We looked for the pressure that brings the lattice parameter a of AuBiH4 (Cmmm) to 6.26 Å (tolerance 0.02 Å), calculating with LDA in VASP 6.6.1. Calculations can only be run at the following settings: 0, 1.5, 3, 4.5 and 6 GPa.

The first run, at 0 GPa, gives 6.49 Å. At this stage the value is too high. Given that pressure usually shortens the lattice parameters, the next setting is 3 GPa, at 6.27 Å. That falls within the tolerance, which ends the search after two runs.